Screening films that contain aluminium for a given surface energy

This search runs through 14 films that contain aluminium one at a time, calculating the surface energy with SevenNet-0+D3(BJ) in SevenNet, until one gives 0.86 J/m² within 0.07 J/m².

Previous calculations provide the following mean nearest-neighbour distance for the candidates.

| candidate | crystal structure | film | mean nearest-neighbour distance (Å) |
|---|---|---|---|
| Sc4AlN5(100) | C2/m | 9.1 Å | 2.0577 |
| AlIn2SbAs2(010) | Imm2 | 8.7 Å | 2.5888 |
| InAlN2(110) | I-42d | 6.7 Å | 1.9094 |
| Al2GaSb3(010) | Imm2 | 6.5 Å | 2.6393 |
| AlInO3(100) | C2/m | 6.3 Å | 1.8627 |
| Al2InAs2P(010) | Cm | 6.1 Å | 2.4038 |
| Sc3AlIn2N6(100) | C2/m | 13.5 Å | 2.1549 |
| ScAlInN3(11-20) | P3m1 | 6.2 Å | 2.0041 |
| AlGaInP3(010) | Cm | 3.9 Å | 2.3488 |
| GaAlSb2(11-20) | P3m1 | 8.7 Å | 2.6450 |
| AlGaIn2O6(11-20) | R-3 | 5.3 Å | 1.9242 |
| AlInCdO4(11-20) | R3m | 6.7 Å | 1.9769 |
| LiAlO2(11-20) | R-3m | 9.8 Å | 1.8955 |
| GaAlN2(110) | P4/mmm | 6.2 Å | 2.0312 |

Earlier results for films that contain aluminium show that those with a larger mean nearest-neighbour distance mostly have a lower surface energy. This guides the choice of candidates.

The search starts with Sc3AlIn2N6(100), which gives 1.02 J/m². Too high. A crystal with a larger mean nearest-neighbour distance is chosen, AlGaInP3(010) (2.3488 Å), and gives 0.81 J/m². The search ends with this crystal.